**Looking through crystals that contain zinc for the right volume per atom**

Among 9 crystals that contain zinc, I'm looking for one whose volume per atom comes to 22.7 Å³, within 0.5 Å³. Method: PBE+D3(BJ) in VASP 6.6.1, one candidate per run.

Known mean atomic mass for all candidates:

| candidate | structure | mean atomic mass (u) |
|---|---|---|
| ZnPS3 | C2/m | 39 |
| Zn2Sn3S5 | I4/mmm | 65 |
| ZnCu2SnO4 | P4mm | 47 |
| TiZnO3 | C2/m | 32 |
| ZnHgSe2 | P3m1 | 106 |
| MgZnO2 | Pmn2_1 | 30 |
| Zn2AsBr | R3m | 71 |
| ZnSnTe2 | P-6m2 | 110 |
| ZnPbSeS | P3m1 | 96 |

Among crystals that contain zinc, a higher mean atomic mass has mostly gone with a larger volume per atom in earlier results, so the search uses that as a guide.

1. The first run is for ZnSnTe2: 34.5 Å³.
2. Too high. Going to a lower mean atomic mass, I picked Zn2Sn3S5 (65 u), which gives 21.3 Å³.
3. The last two results, joined by a straight line, point to a mean atomic mass of about 70 u. Among the candidates left, Zn2AsBr is nearest, with 71 u, and gives 25.0 Å³.

Nothing found after three runs. The goal was 22.7 Å³, and the results point to a mean atomic mass somewhere between 65 u and 71 u. No candidate left to try sits in that range. The nearest value came from Zn2Sn3S5, with 21.3 Å³.